Search among crystals of space group C2/m that contain oxygen for a target band gap

The question for this part of the work was which of 13 crystals of space group C2/m that contain oxygen reaches a band gap of 3.5 eV, within 0.1 eV. We answered it with PBEsol calculations in GPAW, one candidate after another.

The formation energy of each candidate is known from earlier calculations and is listed in the table below.

```
candidate    formation energy (eV/atom)
CuSnO3                            -1.13
Zr3HfO8                           -3.49
KY2AgO4                           -2.50
CdP2O6                            -1.72
MgHgO10                            0.24
AlIn2FeO6                         -1.48
MgSb2O6                           -1.66
Mg2P2O7                           -2.57
Mg2As2O7                          -1.87
Ti4Pb2Cl2O9                       -2.47
Ba2BiSbO6                         -2.11
Mg2N2O7                           -0.94
ScTaO4                            -3.23
```

The selection was guided by the trend seen earlier for crystals of space group C2/m that contain oxygen, in which a higher formation energy mostly comes with a smaller band gap.

Our starting point was Mg2As2O7, for which the calculation gave 3.2 eV.

As that fell short of the target, Ba2BiSbO6 followed, a crystal with a lower formation energy (-2.11 eV/atom), and it gave 1.8 eV.

The calculation for Ba2BiSbO6 did not follow the rule of thumb and led away from the target, so the formation energy cannot be the whole story. We pressed on with the remaining candidates. Since the value lay below the target, the next candidate was Zr3HfO8, which has a lower formation energy of -3.49 eV/atom, and its calculation returned 3.7 eV.

Drawing a straight line through the two most recent results points to a formation energy of roughly -3.34 eV/atom. Among the candidates left, ScTaO4 lies closest, at -3.23 eV/atom, and its calculation returned 3.5 eV.

With this result the sought crystal had been found, and no further candidates were examined.